### Searching among crystals that contain titanium for a given maximum zone-centre phonon frequency without LO shift

We look for a maximum zone-centre phonon frequency without LO shift of 843.4 cm⁻¹, within 20.0 cm⁻¹, among 11 crystals that contain titanium. The candidates are calculated one after the other with SevenNet-l3i5, run in SevenNet.

The table below gives the mean atomic mass of each candidate, which is known in advance.

| candidate | structure | mean atomic mass (u) |
|---|---|---|
| RbLaTiO4 | I4mm | 48.03 |
| ZrHf2TiS8 | I-4 | 62.71 |
| Li4Ti2SiPbO10 | P-4m2 | 28.82 |
| Ti2AlCu | Pmmm | 46.57 |
| TiSi2 | fluorite | 34.68 |
| Ba3Ti2SnO9 | P4/mmm | 51.36 |
| BaTiGaIr | F-43m | 111.78 |
| TiSiO4 | P6_3mc | 23.32 |
| Ti2VCN2 | I4mm | 31.12 |
| TiTa2V5C4 | P3m1 | 59.38 |
| Sc2TiAlO6 | Fm-3m | 26.08 |

In earlier results for crystals that contain titanium, crystals with a higher mean atomic mass mostly show a lower maximum zone-centre phonon frequency without LO shift. The choice of candidate follows this trend.

The first candidate is Ba3Ti2SnO9, which gives 664.7 cm⁻¹.

The value is below the target. We therefore choose TiSi2, which has a lower mean atomic mass of 34.68 u, and obtain 314.4 cm⁻¹.

With TiSi2 we moved away from the target, not toward it. The mean atomic mass is a guide, not a rule, so the search continues. We are below the target, so the next crystal should have a lower mean atomic mass. TiSiO4 fits, with 23.32 u, and gives 1058.3 cm⁻¹.

Drawing a straight line through the last two results, we expect the target near a mean atomic mass of 26.60 u. The closest remaining candidate is Sc2TiAlO6 at 26.08 u, and it gives 884.7 cm⁻¹.

That is too high, so next we pick a crystal with a higher mean atomic mass: Li4Ti2SiPbO10, at 28.82 u. It gives 854.7 cm⁻¹.

The result lies within the tolerance, so we have found the crystal we wanted after five runs.